## Finding the pressure at which Be (hcp) reaches a target lattice parameter a

Goal: find the pressure that gives Be (hcp) a lattice parameter a of 2.2414 Å, to within 0.0030 Å. Method: PBEsol in VASP 6.6.1. The available settings are 0, 2.5, 5 and 10 GPa. No other values can be run.

Starting at 0 GPa gives 2.2548 Å. The value so far is too high. Since pressure usually shortens the lattice parameters, the next setting is 2.5 GPa. It gives 2.2396 Å. The tolerance is met, and no further run is needed. Interpolated between runs: 2.2414 Å at about 2.20 GPa.